Locating a prescribed defect formation energy among zinc vacancies

The task is to identify, among 12 zinc vacancies, one with a defect formation energy of 3.85 eV within 0.10 eV. Calculations with PBE in Quantum ESPRESSO are carried out for one candidate at a time.

For each candidate, the outward shift of the neighbours has been determined in earlier calculations. These values are as follows.

\begin{tabular}{lrrr}
\hline
candidate & crystal structure & defect & mean outward shift of neighbours (Å) \\
\hline
MgZn7O8 & P3m1 & Zn vacancy (site 4 of 7), cell of 47 atoms & 0.248 \\
Zn2CdS3 & P3m1 & Zn vacancy (site 2 of 4), cell of 35 atoms & 0.027 \\
ZnBeO2 & I-42d & Zn vacancy, cell of 31 atoms & 0.182 \\
Zn2SeS & P-4m2 & Zn vacancy, +3\% biaxial strain in the (001) plane, cell of 31 atoms & -0.011 \\
ZnO & R3m & Zn vacancy, +1\% biaxial strain in the (111) plane, cell of 31 atoms & 0.218 \\
Mg3ZnO4 & R-3m & Zn vacancy, cell of 31 atoms & 0.084 \\
ZnCdTeSe & Cm & Zn vacancy, +2.25\% biaxial strain in the (11-20) plane, cell of 31 atoms & -0.093 \\
Zn4SeS3 & P3m1 & Zn vacancy (site 4 of 4), cell of 31 atoms & -0.018 \\
ZnSnAs2 & P3m1 & Zn vacancy, cell of 35 atoms & -0.169 \\
Zn3Te2Se & Cmc2\_1 & Zn vacancy (site 1 of 3), cell of 23 atoms & -0.177 \\
Zn4Te2SeS & Amm2 & Zn vacancy (next to 2 S and 2 Te), cell of 31 atoms & -0.040 \\
Zn2SiO4 & I-42d & Zn vacancy, cell of 27 atoms & 0.111 \\
\hline
\end{tabular}

Earlier results for zinc vacancies show that those with a larger outward shift of the neighbours mostly have a higher defect formation energy, and this guides the choice of candidates. The first candidate is the Zn vacancy in ZnBeO2, whose defect formation energy comes out as 4.67 eV. As the value is too high, the search moved to a smaller outward shift of the neighbours, taking the Zn vacancy in Zn2SiO4 (0.111 Å). The outcome was 6.14 eV. For the Zn vacancy in Zn2SiO4, the rule of thumb did not hold: the result moved away from the target. Evidently more than the outward shift of the neighbours is involved, and the search proceeds. As the value is too high, the search moved to a smaller outward shift of the neighbours, taking the Zn vacancy in ZnCdTeSe (-0.093 Å). The outcome was 2.65 eV. The last two results, taken on a straight line, point to an outward shift of the neighbours of approximately -0.023 Å. This is best matched among the remaining crystals by the Zn vacancy in Zn4SeS3, with -0.018 Å. The result was 3.86 eV. The result matches the target of 3.85 eV, so this is the crystal that was looked for.